We seek, among 15 crystals of three elements, a crystal with a band gap of 3.580 eV. A deviation of 0.080 eV is accepted. Each candidate is calculated separately with HSE06@PBE, using GPAW 26.7.0. Before these calculations, all structures were relaxed with PBE. We already know the mean atomic mass of all candidates. It is listed below.

| candidate | structure | mean atomic mass (u) |
|---|---|---|
| Hf5GeN8 | Pm | 76.9 |
| Na2OsO4 | P-62m | 42.9 |
| YAgO2 | R-3m | 57.2 |
| LiNbO3 | P4/mbm | 29.6 |
| ZnSiN2 | R-3m | 30.4 |
| LiAlO2 | P3m1 | 16.5 |
| Ge3Sn3N8 | C2 | 49.0 |
| KBiTe2 | R-3m | 125.8 |
| ZnPb2S3 | P-3m1 | 96.0 |
| Y5GaN6 | P3m1 | 49.9 |
| TaNbO5 | I4mm | 50.6 |
| Lu4Te3O3 | Cm | 113.1 |
| Be2SeS | P-4m2 | 32.3 |
| ZrTeO | P2_13 | 78.3 |
| Al3In5O12 | P1 | 42.4 |

Among crystals of three elements, a higher mean atomic mass mostly goes with a smaller band gap. We use this to guide the search.

The starting candidate is Y5GaN6. The value obtained is 1.765 eV. The value is too low. A lower mean atomic mass is called for, so LiAlO2 comes next (16.5 u). The result is 3.705 eV. A straight line through the last two results puts the target at a mean atomic mass of about 18.7 u. Of the remaining candidates, LiNbO3 comes nearest, at 29.6 u. It gives 3.615 eV. With this result the target is met. The search ends here.